On the biaxial strain in the (0001) plane required for a chosen density in Co3PtRh (R3m)

For Co3PtRh (R3m), the density is to be brought to 12.320 g/cm³, within 0.020 g/cm³, by varying the biaxial strain in the (0001) plane. Calculations with MACE-MPA-0 in MACE supply the values. No setting other than -0.8, 0, +0.8 and +1.6 % is available for a run.

The first run, at 0 %, gives 12.183 g/cm³. The value so far is too low. Since stretching a crystal usually lowers its density, the next setting is -0.8 %. It gives 12.313 g/cm³. This meets the tolerance. The search is complete.